## Finding the strain along [001] under uniaxial stress that gives BaNaTiBiO6 (F-43m) its target band gap

At which strain along [001] under uniaxial stress does the band gap of BaNaTiBiO6 (F-43m) hit 0.299 eV, within 0.008 eV? We find out by running PBEsol calculations in CP2K 2026.2. The choice is restricted to the settings we can actually run, which are -2, -1, 0, +1 and +2 %.

We start at 0 % and get 0.390 eV.

That is too high, and one run does not show which way to move, so the second run goes at +2 %. It gives 0.300 eV.

Good enough: it is inside the tolerance band around 0.299 eV, so no further runs are needed.